## A worked search through crystals of three elements for a given volume per atom

Here it is shown how one of 10 crystals of three elements can be found with a volume per atom within 0.6 Å³ of 16.9 Å³. Each calculation is made with r2SCAN in GPAW and covers a single candidate. For all candidates, the mean atomic mass is known in advance. It is given in the table below.

<table>
<tr><th>candidate</th><th>structure</th><th>mean atomic mass (u)</th></tr>
<tr><td>TiFeTe</td><td>half-Heusler</td><td>77</td></tr>
<tr><td>InAlSb2</td><td>R3m</td><td>96</td></tr>
<tr><td>Ba3WS6</td><td>Fm-3m</td><td>79</td></tr>
<tr><td>Al4SbAs3</td><td>Pmm2</td><td>57</td></tr>
<tr><td>NaAgAs</td><td>P6_3/mmc</td><td>69</td></tr>
<tr><td>TiVSi2</td><td>Pmm2</td><td>39</td></tr>
<tr><td>Cd2SeS</td><td>Cm</td><td>84</td></tr>
<tr><td>Mo2Si3Ge</td><td>Aem2</td><td>58</td></tr>
<tr><td>V2Si3Ge</td><td>C2</td><td>43</td></tr>
<tr><td>AgSn2Pb2</td><td>Ccc2</td><td>152</td></tr>
</table>

The choice of candidates can be guided by earlier results for crystals of three elements. In those, the volume per atom was mostly larger when the mean atomic mass was higher.

To begin with, the volume per atom of InAlSb2 is calculated. It is 32.0 Å³. A lower mean atomic mass should bring the value down, so TiVSi2 is chosen, with 39 u. Its result is 13.9 Å³. If a straight line is drawn through the last two results, the target is expected at a mean atomic mass of about 48 u. The closest candidate left is V2Si3Ge (43 u), for which 13.1 Å³ is obtained. With V2Si3Ge, the search has moved away from the target, contrary to the rule of thumb. Mean atomic mass is thus only a rough guide, and further candidates are tried. A higher mean atomic mass should bring the value up, so Mo2Si3Ge is chosen, with 58 u. Its result is 13.8 Å³. This result is too low, so a crystal with a higher mean atomic mass is chosen next: TiFeTe, whose mean atomic mass is 77 u. It gives 16.7 Å³. With this crystal the target is reached, so no further candidates need to be calculated.